At which pressure does the mean nearest-neighbour distance of Al3GaO6 (R3) reach 1.863 Å, within 0.001 Å? Calculations with PBEsol in VASP are used to answer this question. Within this study, a crystal can be computed at 0, 4, 8 and 12 GPa only.

An initial run is made at 0 GPa, and it gives 1.873 Å. It is well established that pressure usually brings the atoms closer together. As the current result was too high, the setting 4 GPa was the sensible next choice, and it returned 1.863 Å. With this result inside the tolerance, the search is complete after two runs.